# Finding a crystal with a set volume per atom among crystals that contain sodium

Which of 10 crystals that contain sodium has a volume per atom of 32.1 Å³, within 0.6 Å³? I calculate the volume per atom one candidate at a time with r2SCAN in VASP.

Below, I list the known mean atomic mass of every candidate.

```
candidate          structure  mean atomic mass (u)
Na6ZnGe2                C2/m                 38.73
NaLaAsI               P4/mmm                 90.93
Na4Br3Cl               Pm-3m                 45.89
Na2SrSiS4              I-42m                 36.24
NaSbO3      cubic perovskite                 38.55
NaBiTe2             I4_1/amd                121.79
NaCN                    Pmmn                 16.34
NaCa4AsO3              P-6m2                 34.02
Na4Mg2SeS3              Fmm2                 31.57
Na2InSn                F-43m                 69.88
```

I rely on a trend from earlier results for crystals that contain sodium: those whose mean atomic mass is higher mostly have a volume per atom that is larger. The search begins with Na4Mg2SeS3, with a volume per atom of 25.3 Å³. The result is below the target. Next is Na2InSn, whose mean atomic mass is higher at 69.88 u. It gives 26.1 Å³. That is too low, so I turn to a crystal with a higher mean atomic mass: NaLaAsI, at 90.93 u. It gives 31.4 Å³. Below the target, so the next candidate should have a higher mean atomic mass. NaBiTe2, at 121.79 u, gives 32.5 Å³. That puts it within the tolerance of the target, so this is the crystal sought, found after four runs.